Here the candidates are 11 crystals that contain arsenic, and the target is an elastic constant C13 of 10.72 GPa within 2.00 GPa. We compute it with PBEsol in the unnamed code for one crystal at a time.

Before starting, it helps to collect what earlier calculations tell us about the mean nearest-neighbour distance of each candidate:

| candidate | mean nearest-neighbour distance (Å) |
|---|---|
| ZrZn4As2P2 (P4/mmm) | 2.45 |
| Al5AsP4 (I-4) | 2.38 |
| GaBAs2 (P3m1) | 2.20 |
| RbSr2AsBr2 (P-6m2) | 3.21 |
| Zn2SiGeAs4 (I-4) | 2.39 |
| LaFe2As2 (I4/mmm) | 2.47 |
| In6SbAs4P (P3m1) | 2.63 |
| Al3In2AsP4 (R3m) | 2.40 |
| Ca2AsH (P4/mmm) | 2.52 |
| AlIn5As3P3 (P3m1) | 2.54 |
| BaAs (P-6m2) | 2.96 |

In earlier work on crystals that contain arsenic, crystals with a larger mean nearest-neighbour distance mostly had a lower elastic constant C13. We rely on this trend, within crystals that contain arsenic, to pick the next candidate.

1. The first candidate is ZrZn4As2P2, and its elastic constant C13 comes out as 52.01 GPa.
2. The value exceeds the target, so BaAs, with a larger mean nearest-neighbour distance of 2.96 Å, comes next and gives 15.19 GPa.
3. That is too high, so the next candidate has a larger mean nearest-neighbour distance: RbSr2AsBr2, with 3.21 Å. It gives 11.86 GPa.

The search ends here, since this is the crystal we wanted.